Here the aim is to adjust the biaxial strain in the (100) plane until the volume per atom of Mg2ZnO3 (I4/mmm) comes within 0.010 Å³ of 9.240 Å³. Each run is a calculation with rigid-ion Morse in LAMMPS. The calculations can be carried out only at the following settings: -1, -0.5, 0, +0.5 and +1 %.

To begin with, we try 0 %, and the result is 9.370 Å³.

Our result is too high, and we use what is known to decide the next step. As stretching a crystal usually gives it more volume, the appropriate setting is -1 %. With it we obtain 9.244 Å³.

This lies within the tolerance, and we stop the search at this point.